The aim of this series is to determine at which biaxial strain in the (010) plane the strain normal to the plane of Al2In2SeS3 (Pm) reaches -0.588 %, within 0.060 %. Calculations with PBEsol in GPAW are used to answer this. The available settings are limited to -1.5, -0.75, +0.75 and +1.5 %, and calculations at intermediate values are not possible.

The initial run was made at -0.75 % and produced 0.314 %.

The value obtained so far is too high. Since a crystal that is stretched in a plane usually gets thinner across it, the next run was made at +0.75 %, which gives -0.330 %.

A straight line through the last two runs reaches the target at about +1.35 %. The nearest available setting is +1.5 %, which gave -0.593 %.

The search is therefore complete, having required three runs in total.